Effective electron mass as a selection criterion for crystals that contain silicon

This section describes a search among 10 crystals that contain silicon for an effective electron mass of 0.274 mₑ, with a tolerance of 0.010 mₑ. Calculations are performed with MS2 in GPAW, one candidate at a time. Below, each candidate is listed with its band gap from earlier calculations.

```
candidate,structure,band gap (eV)
K2SiF6,Fm-3m,8.089
SiO2,P4_12_12,6.039
TiSiO4,Cmmm,1.502
SiC,zinc blende,1.673
ZnSiAs2,I-42d,1.376
SiGe2SnO8,P-1,2.222
MgSiAs2,I-42d,1.553
Rb2SiF6,Fm-3m,7.833
CdSiAs2,I-42d,1.190
Cs2SiF6,Fm-3m,7.745
```

Candidates are selected using a trend found in earlier results for crystals that contain silicon: those with a larger band gap mostly have a larger effective electron mass.

The first candidate is CdSiAs2, for which an effective electron mass of 0.084 mₑ is obtained. A larger band gap is sought in the next candidate because the last result lies below the target. This leads to SiGe2SnO8, with 2.222 eV, which gives 0.254 mₑ. This result is below the target, so a crystal with a larger band gap is taken next: SiO2, whose band gap is 6.039 eV. It gives 0.517 mₑ. The search was concluded without a match after three runs. Based on the results obtained and the rule used to guide the search, the sought crystal is expected to have a band gap between 2.222 eV and 6.039 eV, but none of the untried candidates falls within this range. The closest result was obtained for SiGe2SnO8, with 0.254 mₑ.